Which of the 12 crystals of space group P-43m that contain platinum reaches a lattice parameter a of 5.906 Å, within 0.030 Å? To answer this, r2SCAN calculations in the unnamed plane-wave code are run for one candidate at a time.

Each candidate's mean atomic mass, known beforehand, appears in the table below.

| candidate | mean atomic mass (u) |
|---|---|
| Sc4PdPt3Sb4 | 113.21 |
| Y4Pt4GeSn3 | 130.39 |
| Zr4PdPt3Ge4 | 112.26 |
| AlGa7Pt4 | 107.95 |
| Y3ScPt4Bi4 | 160.66 |
| Ti4PdPt3Ge4 | 97.80 |
| Ti4Ni3PtGe4 | 71.10 |
| La4Pt4BiSb3 | 159.19 |
| YSc3Pt4Bi4 | 153.33 |
| Y4Pt4Ge3Sn | 122.71 |
| Ti4Pd3PtGe4 | 83.03 |
| Pt4Si5Ge3 | 94.89 |

The choice draws on earlier results for crystals of space group P-43m that contain platinum: those with a higher mean atomic mass mostly show a larger lattice parameter a.

1. A first calculation, for Y3ScPt4Bi4, yields a lattice parameter a of 6.652 Å.
2. This is too high, so a crystal with a lower mean atomic mass is next: AlGa7Pt4, with 107.95 u. It gives 5.926 Å.

That value lies close enough to 5.906 Å, and this crystal ends the search after two runs.